The task: find the pressure at which CoSi2 (fluorite) has a Drude plasma energy of 6.51 eV, to within 0.01 eV. Each run is an AM05 calculation in VASP 6.6.1. The choice is limited to 0, 2, 4 and 8 GPa, the only settings at which runs can be made.

The search begins at 0 GPa, which gives 6.48 eV. The first result, taken at an end of the range, was too low. That leaves settings on one side only, so we go on with 4 GPa, which yields 6.56 eV.

From the last two runs, a linear estimate puts the target at about 1.5 GPa. At 2 GPa, the nearest available setting, the result is 6.52 eV. That is close enough to the target of 6.51 eV, and we are done after three runs.

For reference, the table gives every run in the order in which it was done.

| pressure (GPa) | Drude plasma energy (eV) |
|---|---|
| 0 | 6.48 |
| 4 | 6.56 |
| 2 | 6.52 |